Goal: find among 13 crystals of space group P-3m1 one with a bulk modulus of 278.3 GPa within 9.0 GPa. Candidates are calculated one after another using SevenNet-l3i5 in SevenNet. For each candidate, the volume per atom is already known from earlier calculations. The values are:

```
candidate     volume per atom (Å³)
TiTaNbC3                      11.0
BaSr2HfTi2O9                  13.2
Hf2TiC2N                      11.6
CdSn2S3                       23.6
HfCrSb2                       22.3
Al3Te2S                       21.8
Gd8SeS3O8                     17.6
Ca9Ge2SnO3                    21.8
YSc2N3                        12.6
Ag3Bi2SbS6                    22.3
CrMoN2                         9.5
TiMoN2                        10.1
Al3Ni2Ru                      12.5
```

Guide for this search: among crystals of space group P-3m1, those with a larger volume per atom mostly have a lower bulk modulus. This comes from earlier results. First: HfCrSb2. Result: 63.3 GPa. That is too low. Next comes a crystal with a smaller volume per atom: CrMoN2, at 9.5 Å³. It gives 277.4 GPa. This is the crystal the search was for. The search ends.